Finding the biaxial strain in the (0001) plane that gives Al6GaN7 (R3m) a target density

This search looks for the biaxial strain in the (0001) plane that brings the density of Al6GaN7 (R3m) to 3.59 g/cm³ within 0.02 g/cm³, using VASP with PBEsol. The settings available for a run are -3, -1.5, 0, +1.5 and +3 %, and nothing in between.

Our first setting is −1.5 %, which gives 3.78 g/cm³. Running +1.5 % next gives 3.60 g/cm³. This setting was chosen because the value was too high and stretching a crystal usually lowers its density. This is within the tolerance of the target, so the search stops here.